To find which of 12 crystals of space group C2/m reaches a mean nearest-neighbour distance of 2.05 Å to within 0.03 Å, candidates were calculated in turn using PBE as implemented in VASP. For all candidates, the mean atomic mass is known beforehand, as shown below.

| candidate | mean atomic mass (u) |
|---|---|
| MnFeB8 | 19.73 |
| NiCuAg2Au4Sn4 | 133.39 |
| Co3RuSi8 | 41.88 |
| Mn3CoTe4 | 91.77 |
| MnPt3O8 | 64.01 |
| TaMnSi4 | 58.04 |
| TlBiTeSe | 154.98 |
| Na2Al3AgO6 | 27.57 |
| Ti3V3C2N4 | 31.37 |
| Mg6ZnCdO8 | 28.23 |
| ZnWO3 | 59.44 |
| CaHfAu8Sb4 | 162.95 |

In earlier results for crystals of space group C2/m, the mean atomic mass and the mean nearest-neighbour distance mostly rise together, and this relation guided which candidate came next. The initial candidate, NiCuAg2Au4Sn4, has a calculated mean nearest-neighbour distance of 2.75 Å. This is too high, so a crystal with a lower mean atomic mass is taken next: Co3RuSi8, with a mean atomic mass of 41.88 u. It gives 2.33 Å. Since the value exceeds the target, the next candidate is MnFeB8, whose mean atomic mass is lower at 19.73 u. Its result is 1.77 Å. The straight line connecting the two most recent results reaches the target at a mean atomic mass of about 30.80 u, so Ti3V3C2N4, with 31.37 u, is calculated next. It gives 2.04 Å. This crystal is therefore the one that was sought, and the search ended there.